Which of 13 crystals that contain indium has a band gap of 1.3 eV, within 0.1 eV? We answer this by calculating the band gap with HSE06 in the unnamed plane-wave code, one candidate after the other. The relaxation of the structures was carried out with r2SCAN, before the calculations reported here.

For every candidate, the mean atomic mass is known beforehand and given below.

| candidate | mean atomic mass (u) |
|---|---|
| AlGa2In2N5 (I-4m2) | 46.6 |
| Ga2InSb2P (P3m1) | 88.1 |
| Ga7InN8 (P3m1) | 44.7 |
| Al2GaInSbAs3 (Cm) | 73.1 |
| La4InTe3 (I4/mmm) | 131.7 |
| GaIn5N6 (P31m) | 60.7 |
| Ga2In3P5 (Imm2) | 63.9 |
| InPd6Sn (Fm-3m) | 109.0 |
| AlInBSb3 (Cm) | 86.3 |
| AlIn4N5 (R3m) | 55.6 |
| Sc2GaIn2N5 (C2/m) | 45.9 |
| GaIn2Bi3 (I-4m2) | 154.4 |
| In3Cu5O4 (P2) | 60.5 |

Among crystals that contain indium, a higher mean atomic mass has mostly gone with a smaller band gap in earlier results, and the search uses this to choose the next candidate.

The first candidate is AlGa2In2N5, and its band gap comes out as 2.0 eV.

The result is above the target. We move to a crystal with a higher mean atomic mass, Al2GaInSbAs3 at 73.1 u, and obtain 1.3 eV.

That settles it after two runs: this crystal is the one we were looking for.